We're looking through 12 crystals that contain cadmium for a volume per atom of 14.810 Å³, with a tolerance of 0.400 Å³. The volume per atom of each candidate is calculated with rev-vdW-DF2 in VASP as we go.

Already known for each candidate is its mean atomic mass, shown below.

\begin{tabular}{lrr}
\hline
candidate & structure & mean atomic mass (u) \\
\hline
Mg2CdSnO4 & Pm & 43.0 \\
CdCoCl4 & C2/m & 52.2 \\
CdHgH2F2 & Cmmm & 58.8 \\
Cd2Sn2Se3S & Pm & 91.4 \\
Cd3SnTeSe3 & P4mm & 102.6 \\
Zn2CdSn3O6 & P4mm & 57.9 \\
Hf2CdGeCl12 & R-3m & 60.5 \\
Cd3Sn5S8 & Fmm2 & 74.2 \\
CdSnF4 & R-3m & 51.2 \\
CdSnO2 & Cmc2\_1 & 65.8 \\
Zn2Cd3Sn3O8 & P4mm & 59.5 \\
CdCu2PbO4 & P4mm & 63.8 \\
\hline
\end{tabular}

We can lean on earlier results here. For crystals that contain cadmium, a higher mean atomic mass mostly comes with a larger volume per atom. We start with CdSnO2, whose volume per atom comes out as 15.315 Å³. The value is too high. A crystal with a lower mean atomic mass is taken next, Hf2CdGeCl12 (60.5 u), and gives 34.667 Å³. So Hf2CdGeCl12 is a step the wrong way, which tells us there's more to this than the mean atomic mass. Since the value is too high, we look for a lower mean atomic mass. Mg2CdSnO4 has 43.0 u. It gives 12.927 Å³. From a straight line through the last two results, we'd want a mean atomic mass around 44.5 u. That points to CdSnF4 (51.2 u), with a result of 14.929 Å³. That matches 14.810 Å³, so the search ends here after four runs.